### Adjusting the biaxial strain in the (010) plane to reach a target minimum direct gap in LuScTa2Se8 (Cm)

I looked for the biaxial strain in the (010) plane at which LuScTa2Se8 (Cm) has a minimum direct gap of 0.531 eV, allowing 0.020 eV either way, using PBE in GPAW. Runs are possible only at the following settings: -3, -1.5, 0, +1.5 and +3 %.

The first run, at 0 %, gave 0.730 eV.

This value is too high. As one run does not show which way to go, I tried -1.5 % next, which gave 0.636 eV.

On a straight line through the two latest runs, the target falls at about -3.2 %. The run at -3 %, the closest available, gave 0.531 eV.

As this is within the tolerance, no further runs were needed. The search took three runs in total.